To establish the biaxial strain in the (010) plane that gives IrRu3O8 (Cmmm) a strain normal to the plane of 0.56 % (tolerance 0.10 %), a series of LAK calculations was performed with VASP. Runs are available at -2, -1, +1 and +2 % and at no other settings.

The first run was performed at +2 % and gave -0.93 %. The next setting, -1 %, was selected on physical grounds: the value so far was too low, and a crystal that is stretched in a plane usually gets thinner across it. This run gave 0.50 %. The result is within the tolerance, and no further runs were needed. In total the search took two runs.